### The biaxial strain in the (001) plane at which ZrHfN2 (P4/mmm) reaches the wanted volume per atom

You wanted to know what biaxial strain in the (001) plane brings the volume per atom of ZrHfN2 (P4/mmm) to 12.512 Å³, give or take 0.030 Å³. I ran SevenNet-l3i5 calculations in SevenNet to find out. I should mention that I'm limited to 0, +1, +2 and +3 %, and runs at any other setting aren't possible.

A first calculation at 0 % came out at 11.959 Å³. So far the value had come out too low. As stretching a crystal usually gives it more volume, the sensible next step was +2 %, and that run gave 12.310 Å³. A linear estimate from the last two points puts the target at roughly +3.2 %, so the next run was at +3 %, the closest available setting, giving 12.492 Å³. That falls within the tolerance, so no further runs were needed.